The density of SrBiO3 (P2_1/c) depends on the biaxial strain in the (001) plane, and the task is to find the setting at which it equals 7.185 g/cm³ within 0.020 g/cm³. All calculations use PET-OMAD-S in UPET 0.3.1. For this question, the available settings are 0, +1.5, +3 and +4.5 %. Runs at any setting in between cannot be made.

Starting at 0 %, the calculation returns 7.469 g/cm³.

So far the value is too high. Since stretching a crystal usually lowers its density, the next setting should lie on the side that corrects this, and +1.5 % was chosen. It gave 7.330 g/cm³.

The last two runs define a straight line that crosses the target at about +3.1 %. Of the available settings, +3 % is closest, and it yields 7.188 g/cm³.

This is within the tolerance, and the search ends here after three runs.